### Searching crystals that contain scandium for a target effective electron mass

Which of these 15 crystals that contain scandium has an effective electron mass of 0.68 mₑ, within 0.05 mₑ? I calculated the effective electron mass with PBE in CP2K, one candidate at a time. Structure relaxation was done earlier with PBEsol, and I kept those structures here.

The table below gives the band gap of each candidate, taken from earlier calculations.

```
candidate           band gap (eV)
Sc5InN6 (P-3m1)             0.347
LaScS3 (Pnma)               1.733
ScTaO4 (P2_1)               3.185
YSc4Al2N7 (Cm)              0.431
ScInSiGeO7 (P1)             3.384
Sc2AlGa3N6 (P31m)           2.513
ScAlO3 (C2/m)               4.181
CaSc2ZrO6 (P2_1/c)          3.276
ScAl2InO6 (R3)              3.511
Sc2Zn2AlInO8 (Cm)           2.069
YScIn2N4 (Cm)               1.243
Y2ScAlGaN5 (Cm)             0.922
Sc3InSi4O14 (C2)            4.123
Sc3Ga2N5 (R-3m)             0.943
ScAlN2 (Pm)                 0.728
```

The choice follows a trend seen earlier among crystals that contain scandium, where a larger band gap mostly goes with a larger effective electron mass.

The search starts at ScInSiGeO7, whose effective electron mass is 0.44 mₑ. Below the target, so I went to a larger band gap. Sc3InSi4O14 (4.123 eV) gives 0.68 mₑ. The result for Sc3InSi4O14 is 0.68 mₑ, close enough to 0.68 mₑ. Done after two runs.